The search covers 9 crystals that contain sulfur. Goal: a Fermi velocity of 5.0 ×10⁵ m/s, within 0.1 ×10⁵ m/s. Each candidate is run separately with PBE in Elk 10.4.9. These calculations used structures already relaxed with PBEsol.

The mean atomic mass is already known for every candidate:

```
candidate  structure  mean atomic mass (u)
TaInS2         P-6m2                  90.0
AuS        rock salt                 114.5
Zn2TeS        P4/mmm                  72.6
Zn2SeS          R-3m                  60.4
LaS        rock salt                  85.5
MnS        NiAs type                  43.5
GaCuS2        P4/mmm                  49.3
HgPbTeS       P4/mmm                 141.9
Ni2SeS          R-3m                  57.1
```

Among crystals that contain sulfur, those with a higher mean atomic mass mostly have a higher Fermi velocity, according to earlier results. The choice follows that.

A first run on HgPbTeS returns a Fermi velocity of 6.6 ×10⁵ m/s. To bring the value down, the next candidate has a lower mean atomic mass: TaInS2 (90.0 u). It returns 5.1 ×10⁵ m/s. TaInS2 meets the target with 5.1 ×10⁵ m/s, after two runs.